Which crystal should we pick? The candidates are 13 crystals that contain gallium. The goal is a density of 4.181 g/cm³, within 0.100 g/cm³. We compute the density of each candidate separately, with GFN1-xTB in tblite 0.8.0.

The mean atomic mass needs no new calculation. Here are the known values for all candidates.

| candidate | mean atomic mass (u) |
|---|---|
| AlGa3SbAs3 (P3m1) | 72.83 |
| Ga2In2AsN3 (Pm) | 60.75 |
| Al3Ga4InAs8 (R3m) | 67.13 |
| Al3Ga2As4P (R3m) | 55.11 |
| Ga3AsP2 (Imm2) | 57.67 |
| Al2Ga5InP8 (Cm) | 47.82 |
| Ga4SbAs2P3 (R3m) | 64.34 |
| AlGa2AsP2 (Imm2) | 50.55 |
| GaIn3AsN3 (P3m1) | 66.39 |
| ScAl4Ga2InP8 (Pm) | 40.93 |
| AlGaIn2P4 (Pm) | 56.28 |
| AlGa5As6 (Cm) | 68.76 |
| Al6GaBP8 (P1) | 30.64 |

In earlier results for crystals that contain gallium, mean atomic mass and density mostly rise together. So we pick candidates by their mean atomic mass.

1. Our first calculation is for Ga2In2AsN3. It gives 5.949 g/cm³.
2. Since the value exceeds the target, the next candidate should have a lower mean atomic mass. This is ScAl4Ga2InP8, at 40.93 u, which yields 3.086 g/cm³.
3. A linear estimate from the last two results points to a mean atomic mass near 48.51 u. The closest remaining candidate is Al2Ga5InP8, with 47.82 u. Its result is 3.529 g/cm³.
4. Fit a straight line to the last two points. The target falls at a mean atomic mass of roughly 57.96 u. We pick Ga3AsP2 (57.67 u), the nearest one left. We get 4.177 g/cm³.

That is our crystal. In total we made four runs.